Among 9 crystals that contain barium, one is sought whose formation energy lies within 0.0700 eV/atom of -2.5925 eV/atom. The formation energy is obtained candidate by candidate from r2SCAN calculations in GPAW. The mean nearest-neighbour distance of each candidate is known from earlier calculations and is listed below.

| candidate | mean nearest-neighbour distance (Å) |
|---|---|
| BaCdAsF (P4/nmm) | 2.725 |
| Ba2ScNbS6 (Fm-3m) | 2.653 |
| BaTiAl2O6 (P4/mmm) | 1.987 |
| BaBi (P-6m2) | 3.406 |
| BaLiBi (P-6m2) | 3.140 |
| Ba2NCl (R-3m) | 2.936 |
| BaSr2Pb3O9 (P4/mmm) | 2.290 |
| BaHf2SnO6 (Pmm2) | 2.159 |
| BaZrFe2O6 (P4/mmm) | 2.059 |

Earlier results for crystals that contain barium show that those with a larger mean nearest-neighbour distance mostly have a higher formation energy. This guides the choice of candidate.

Ba2NCl is taken first. Its formation energy is -1.5581 eV/atom.

With the result above the target, BaHf2SnO6 follows, having a mean nearest-neighbour distance of 2.159 Å, which is smaller. Its result is -3.1368 eV/atom.

A linear estimate from the last two results places the target near a mean nearest-neighbour distance of 2.427 Å. The closest remaining candidate is BaSr2Pb3O9, at 2.290 Å, which yields -1.8550 eV/atom.

The mean nearest-neighbour distance of the wanted crystal should lie between 2.159 Å and 2.290 Å, on the evidence of the results so far and the rule behind the search. No untried candidate is to be found there, so the search stopped after three runs. The nearest result was -3.1368 eV/atom, for BaHf2SnO6.